The question addressed here is at which pressure the mean nearest-neighbour distance of TiNiSn (half-Heusler) comes to 2.5163 Å, allowing a deviation of 0.0020 Å. Calculations with MS2, run in GPAW 26.7.0, are used to answer it. Runs can be carried out at 0, 2.5, 5 and 7.5 GPa and at no other settings.

Starting at 0 GPa, the value obtained is 2.5444 Å. The value so far was too high, and since pressure usually brings the atoms closer together, the search moved to 2.5 GPa, which gave 2.5301 Å. A straight line through the last two runs reaches the target at about 4.9 GPa. The nearest available setting is 5 GPa, and the run there gives 2.5169 Å. As this lies within the tolerance of the target, the search ended at this point.